### Crystals of space group P-1 with a chosen band gap

Target: a band gap of 4.067 eV, within 0.100 eV. Candidates: 9 crystals of space group P-1. Method: PBEsol in Quantum ESPRESSO, one calculation at a time. Each candidate has a known formation energy from earlier work. The values are these:

```
candidate     formation energy (eV/atom)
Y4Al2Si4SnPb                     -0.5500
HfTiTa4Nb2C8                     -0.7682
BaCdAs2O7                        -1.6698
Na2SnSe3                         -0.7316
V2AlGaO8                         -2.4090
La4Sc3InO12                      -3.3573
K4PbO4                           -1.3197
HfTa2WO8                         -2.6260
SrCdAs2O7                        -1.6731
```

Among crystals of space group P-1, earlier results link the two properties. When the formation energy is higher, the band gap is mostly smaller. The choice follows this. For SrCdAs2O7, the first candidate, the calculation gives 2.543 eV. Too low. Next comes a crystal with a lower formation energy, HfTa2WO8 (-2.6260 eV/atom). Result: 0.000 eV. With HfTa2WO8 the result got worse, not better. So the formation energy is not the whole story. The search continues. Since the result is too low, the next candidate has a lower formation energy. This is La4Sc3InO12, with -3.3573 eV/atom. Its result: 4.059 eV. The tolerance is met, so this is the crystal we wanted.